## Crystals that contain oxygen screened by density

The question was which of 10 crystals that contain oxygen had a density of 3.85 g/cm³, within 0.10 g/cm³. It was answered by AM05+U calculations in VASP, one candidate after another.

The mean atomic mass of every candidate was already known and is listed below.

| candidate | mean atomic mass (u) |
|---|---|
| CaTiO3 (cubic perovskite) | 27.2 |
| GeO2 (P4_2/mnm) | 34.9 |
| ZrTiO4 (Cmmm) | 33.8 |
| Sr2ZrTiO6 (P4mm) | 41.0 |
| Gd2O3 (P-4m2) | 72.5 |
| SrTiO3 (I4/mcm) | 36.7 |
| Sr2ZrTiO6 (P4/mmm) | 41.0 |
| WMoO6 (P4/mmm) | 47.0 |
| Ba2MnSnO6 (P-3m1) | 54.4 |
| ZrTiPb2O6 (P4/mmm) | 64.9 |

Candidates were chosen using a trend seen in earlier results for crystals that contain oxygen, where a higher mean atomic mass mostly came with a higher density.

1. The search started from ZrTiPb2O6, which gave 8.13 g/cm³.
2. Being too high, this pointed to a crystal with a lower mean atomic mass. The choice was CaTiO3, with 27.2 u, and it gave 3.89 g/cm³.

This crystal met the target of 3.85 g/cm³ and was therefore the one sought.